The task is to find, among 16 crystals of space group R-3m, one with a refractive index of 2.52, within 0.04. Candidates are calculated one by one with r2SCAN in the unnamed plane-wave code.

We start from known values. Earlier calculations give the following band gap for the candidates:

| candidate | band gap (eV) |
|---|---|
| LiBiS2 | 1.77 |
| YAuO2 | 3.02 |
| Li5NCl2 | 2.55 |
| KLuS2 | 2.70 |
| HfSi5N8 | 2.45 |
| Ba3P2O8 | 5.94 |
| AlCuS2 | 1.79 |
| CaLiMg3B3N6 | 2.83 |
| RbLaS2 | 3.00 |
| YCuO2 | 2.92 |
| YAgO2 | 2.86 |
| NaYSe2 | 2.29 |
| Ca3Ta2O8 | 4.79 |
| Cs2Ge2O3 | 1.45 |
| BaSrTe2 | 2.03 |
| YGaN2 | 1.93 |

Among crystals of space group R-3m, earlier results link the two properties. When the band gap is larger, the refractive index is mostly lower. The choice follows this.

Start with YCuO2. Result: 2.15.

The value falls short. The choice moves to a smaller band gap: LiBiS2, at 1.77 eV. It gives 2.95.

Linear estimate from the last two results: a band gap of about 2.39 eV. The nearest remaining candidate is HfSi5N8 (2.45 eV). Result: 2.39.

By a linear estimate the target lies at a band gap near 2.29 eV. Among those left, NaYSe2 is closest (2.29 eV). Its result: 2.31.

For NaYSe2 the value went the wrong way. The rule of thumb failed here. The band gap is not the only factor. The search continues. Since the result is too low, the next candidate has a smaller band gap. This is AlCuS2, with 1.79 eV. Its result: 2.51.

The tolerance is met, so this is the crystal we wanted.